## Choosing the pressure that gives SrAgOF (P4/nmm) a target band gap

In this exercise we ask at which pressure the band gap of SrAgOF (P4/nmm) reaches 1.727 eV, within 0.009 eV. We answer it with GLLB-SC calculations in GPAW 26.7.0. Before these calculations, the crystal structures had been relaxed with PBE. Keep in mind that results can be obtained for 0, 2, 4 and 8 GPa only, so those are the settings we can check.

We start at 0 GPa. The result is 1.550 eV. We began at one end of the range and got a value below the target. The search can only continue in one direction now. Trying 2 GPa gives 1.602 eV. Using a linear estimate through the last two points gives about 6.8 GPa. The nearest setting is 8 GPa, and there the value is 1.730 eV. This meets the target of 1.727 eV within the tolerance, which took three runs in all.

Here is the complete list of runs, in the order in which they were done.

| pressure (GPa) | band gap (eV) |
|---|---|
| 0 | 1.550 |
| 2 | 1.602 |
| 8 | 1.730 |